Search among crystals of space group R3 that contain oxygen for a target band gap

Among 12 crystals of space group R3 that contain oxygen, one with a band gap of 4.42 eV (tolerance 0.20 eV) is sought. Candidates are calculated one by one using vdW-DF-cx in SIESTA.

Table of formation energies for all candidates, taken from earlier calculations:

| candidate | formation energy (eV/atom) |
|---|---|
| LaYScAlO6 | -3.63 |
| Sc2GaInO6 | -2.88 |
| TiIn3O6 | -2.02 |
| LaSc2AlO6 | -3.70 |
| TiAl3O6 | -3.08 |
| InCuSn2O6 | -1.44 |
| ScAlGaInO6 | -2.64 |
| TiGa3O6 | -2.20 |
| Al2GaInO6 | -2.47 |
| Li2BiSbO6 | -1.45 |
| Li2HfWO6 | -2.78 |
| AlGaIn2O6 | -2.12 |

Guiding rule, from earlier results for crystals of space group R3 that contain oxygen: the formation energy and the band gap mostly move in opposite directions, so a higher formation energy points to a smaller band gap.

1. The first candidate is AlGaIn2O6. Its band gap comes out as 1.88 eV.
2. Too low. Moving to a lower formation energy, TiAl3O6 (-3.08 eV/atom) is calculated and yields 0.00 eV.
3. TiAl3O6 deviates from the expected trend: its value moved away from the target. Formation energy alone does not determine the outcome. Continuing. Since the result is below target, LaSc2AlO6 is chosen for its lower formation energy of -3.70 eV/atom. It gives 4.34 eV.

LaSc2AlO6 meets the target with 4.34 eV, after three runs.